Screening films with (110) faces for a target surface energy

The search covered 12 films with (110) faces, and the aim was a surface energy of 2.8 J/m², within 0.1 J/m². The surface energy was obtained for each candidate in turn with PBEsol in VASP.

Values of the mean nearest-neighbour distance, known for each candidate from earlier work, are given in the table below.

```
candidate,crystal structure,film,mean nearest-neighbour distance (Å)
Al2CuRu(110),P4/mmm,4.3 Å,2.542
ScInAu2(110),Heusler,4.7 Å,2.807
LaGaSb2(110),C222_1,8.5 Å,2.852
AlPt(110),CsCl type,6.5 Å,2.596
FeNiB(110),Fmmm,7.1 Å,2.030
AlSb(110),zinc blende,15.2 Å,2.660
CaB6(110),Pm-3m,14.6 Å,1.848
MnFeNi2(110),Pmmm,4.0 Å,2.360
Ti2AlGa(110),Pmmm,6.9 Å,2.730
WSiGe(110),P4/mmm,4.6 Å,2.569
CePt(110),Cmcm,3.6 Å,2.709
TiAg2Au(110),P4/mmm,7.1 Å,2.770
```

In choosing among the candidates, use was made of earlier results for films with (110) faces: those with a larger mean nearest-neighbour distance had mostly shown a lower surface energy.

The first candidate was Al2CuRu(110), whose surface energy came out at 1.9 J/m². Too low a value led to FeNiB(110), whose mean nearest-neighbour distance of 2.030 Å was smaller. The calculation gave 2.8 J/m². This result met the target of 2.8 J/m² within the tolerance, so the crystal sought had been identified after two runs.